In this section I look among 9 crystals that contain lead for one whose minimum direct gap is 2.933 eV, to within 0.050 eV. Each candidate was calculated in turn with vdW-DF, using SIESTA 5.4.2. The geometries come from an earlier relaxation with PBEsol.

The table below gives the mean atomic mass of every candidate, which was known before the search began.

```
candidate	structure	mean atomic mass (u)
Pb5Te2Se3	C2/m	152.8
Ba2ZrPbO6	P4/mmm	66.9
NbPb2BiO6	Amm2	81.2
YNbPb2O6	Amm2	69.2
ScNbPb2O6	Amm2	64.8
HfTiPb2O6	Fm-3m	73.7
LaNbPb2O6	Amm2	74.2
YVPb2O6	Amm2	65.0
ZrHf2Pb3O9	P4/mmm	80.9
```

Among crystals that contain lead, a higher mean atomic mass has mostly gone together with a smaller minimum direct gap in earlier results, and I let this guide my choice. The first candidate is YNbPb2O6, with a minimum direct gap of 3.244 eV. As the value is too high, I went on to ZrHf2Pb3O9, whose mean atomic mass of 80.9 u is higher. The calculation gives 2.629 eV. On a linear estimate, the target corresponds to a mean atomic mass of about 75.1 u. Among the candidates not yet tried, LaNbPb2O6 is closest with 74.2 u. Its result is 2.917 eV. With this, I have found the crystal sought. The search took three runs.